Let's find the biaxial strain in the (11-20) plane at which the mean nearest-neighbour distance of LiO (P6_3/mmc) hits 1.772 Å, within 0.002 Å. We use UPET 0.3.1 with PET-OMat-S for each run. The settings we can run are -3, -1.5, 0, +1.5 and +3 %, and those are the only ones available to us.

Starting at -1.5 %, we get 1.789 Å.

The result is too high. It helps to recall that stretching a crystal usually moves its atoms apart. Following that, we try -3 %, which gives 1.772 Å. That falls within the tolerance, so we are done.